We seek the isotropic strain at which C (graphite) has a shortest interatomic distance of 1.438 Å, to within 0.003 Å. The answer comes from PBEsol calculations run in the unnamed plane-wave code. No settings other than -5.18, 0, +0.59 and +1.2 % can be run.

At 0 %, the first calculation gives 1.419 Å.
The value so far is too low. It is known that stretching the lattice lengthens the bonds. The next run therefore uses +1.2 %, which gives 1.436 Å.
This lies within the tolerance of the target, and the search ends.